Choice of biaxial strain in the (001) plane for a target density in WSiGe2O8 (Immm)

For WSiGe2O8 (Immm) I look for the biaxial strain in the (001) plane that brings the density to 6.92 g/cm³ within 0.03 g/cm³. The runs are LDA calculations done in SIESTA 5.4.2. The available settings are limited to -2.4, -1.2, 0, +1.2 and +2.4 %. No other settings can be run.

The run at 0 % comes first and gives 7.06 g/cm³. Because stretching a crystal usually lowers its density, a value that is too high tells me which side to search. I choose +2.4 % and obtain 6.78 g/cm³. The linear estimate through the last two points is +1.2 %. Taking the nearest available setting, +1.2 %, I obtain 6.92 g/cm³. This meets the target of 6.92 g/cm³ within the tolerance, so no further run is needed.